Search over 12 crystals of space group C2/m for a maximum zone-centre phonon frequency without LO shift of 260 cm⁻¹, to within 6 cm⁻¹. Calculations: PBE+D3(BJ) in VASP 6.6.1, one crystal at a time. The table gives the mean atomic mass of every candidate, already known before the search.

```
candidate  mean atomic mass (u)
CaMg2Cl6                     33
InS                          73
Sb4Te5Se                    120
SnSeS                        77
LiBiBr4                      89
ZnCdBr4                      83
PtSnSe2S2                    89
InTe                        121
ScAuBr4                      94
MgZnBr4                      68
As2Te3                      107
InSe                         97
```

In earlier results for crystals of space group C2/m, a lower maximum zone-centre phonon frequency without LO shift was mostly found together with a higher mean atomic mass. This steers the choice.

Began with SnSeS and got 301 cm⁻¹.

Too high, so next a crystal with a higher mean atomic mass: ScAuBr4 (mean atomic mass 94 u), which gives 262 cm⁻¹.

This crystal meets the target of 260 cm⁻¹. Search ended after two runs.